The aim is to find the biaxial strain in the (001) plane at which In4As3P (Pmm2) has a mean nearest-neighbour distance of 2.597 Å, within 0.001 Å. Each run is a GFN1-xTB calculation in tblite. Calculations are limited to -2.4, -1.2, 0, +1.2 and +2.4 %.

A first calculation at -2.4 % yields 2.593 Å. Because stretching a crystal usually moves its atoms apart, a value that is too low calls for a move toward -1.2 %. That run gives 2.599 Å. No setting meets the tolerance. -2.4 % and -1.2 % are neighbours and bracket the target of 2.597 Å, but neither result is close enough. The closest is -1.2 %, with 2.599 Å. Linear interpolation between the two reaches 2.597 Å at about -1.6 %.